Which of 9 crystals that contain tin reaches a band gap of 3.8 eV, within 0.2 eV? We answer this with HSE06 in VASP, calculating one candidate at a time.

The table below shows the mean nearest-neighbour distance of each candidate, as found in earlier calculations.

```
candidate         mean nearest-neighbour distance (Å)
TiSnO4 (I4_1md)                                 1.965
Ca2SnO4 (I4/mmm)                                2.064
Cu3Sn (Fm-3m)                                   2.658
SnS2 (I-42d)                                    2.401
Cu2ZnSnSe4 (I-4)                                2.459
SnPbTeSe (Pm)                                   2.909
ZrSnO4 (Pmm2)                                   2.070
CaSn3Se4 (Pm-3m)                                2.999
SnPbTe2 (R3m)                                   3.064
```

Among crystals that contain tin, a larger mean nearest-neighbour distance mostly goes with a smaller band gap, according to earlier results. The search uses this to pick candidates. First, we calculate SnPbTe2 and obtain 0.7 eV. The result falls short of the target. We pick SnS2, with a smaller mean nearest-neighbour distance of 2.401 Å, and obtain 3.1 eV. To raise the value, the next candidate is ZrSnO4, with a smaller mean nearest-neighbour distance of 2.070 Å. It gives 3.9 eV. This crystal reaches the target of 3.8 eV within the tolerance, and the search stops.